The target for SiSn (Imm2) is a mean nearest-neighbour distance of 2.596 Å, within 0.002 Å. The setting to find is the biaxial strain in the (001) plane, and PBE calculations in VASP are used for it. The available settings are -1.2, 0, +1.2 and +2.4 %, and no others.

We start at -1.2 % and get 2.555 Å.

We are too low at the moment. Since stretching a crystal usually moves its atoms apart, +1.2 % is the sensible next step. It comes out at 2.583 Å.

The last two runs, joined by a straight line, point to about +2.3 %. So the next run is at +2.4 %, the nearest setting available, and it gives 2.596 Å.

Good enough. The search is finished.